## Biaxial strain in the (0001) plane needed for the target density of Ti4In2CO (P-3m1)

Using PBEsol in Quantum ESPRESSO, we search for the biaxial strain in the (0001) plane at which the density of Ti4In2CO (P-3m1) equals 6.500 g/cm³ within 0.006 g/cm³. At present, runs can be done only at -1.5, -1, -0.5 and 0 %.

Run 1 at -1.5 % gives 6.624 g/cm³. So far the result is too high, and stretching a crystal usually lowers its density. The search therefore moves to -1 %, giving 6.582 g/cm³.

The last two runs, joined by a straight line, point to about -0.02 %. The nearest setting available is 0 %, which gives 6.500 g/cm³. That lies within tolerance of the target of 6.500 g/cm³. The search ends after three runs.

The table lists every run above in the order it was made.

```
strain (%)  density (g/cm³)
-1.5                  6.624
-1                    6.582
0                     6.500
```